We seek the biaxial strain in the (010) plane at which the density of TiAlCoMo (Pmmm) equals 6.659 g/cm³ to within 0.020 g/cm³. The calculations use PBE as implemented in CP2K. Runs are limited to -3, -1.5, 0, +1.5 and +3 %, and no intermediate settings are available.

Starting at 0 %, we obtain 6.758 g/cm³. So far the value is too high. It is known that stretching a crystal usually lowers its density. The search therefore moves to +3 %, which gives 6.548 g/cm³.

From the last two runs, a linear estimate puts the target at roughly +1.4 %. The run at +1.5 %, the nearest available setting, gives 6.650 g/cm³. This lies within the tolerance, and the search is complete after three runs in total.